This section follows a search for the share of Ti replaced by V at which the mean nearest-neighbour distance of TiCr2 (cubic Laves) equals 2.5473 Å within 0.0030 Å, using r2SCAN in VASP 6.6.1. The calculations can only be run at the following settings: 0, 37.5, 62.5, 75 and 100 %.

Our first run is at 100 %. It gives 2.4864 Å. Since the first run, made at the end of the range, gave a value that was too low, every setting that could raise it lies on the same side. We take 75 % next and find 2.4883 Å. The last step went the right way but not far enough, so the next run is at 62.5 %, further on. It gives 2.4963 Å. The direction is right, but the target has not been reached. The next run, at 37.5 %, yields 2.5154 Å. The change was in the right direction, yet too small. Going further, to 0 %, gives 2.5458 Å. Since this lies within the tolerance, no further runs are needed. In total the search took five runs.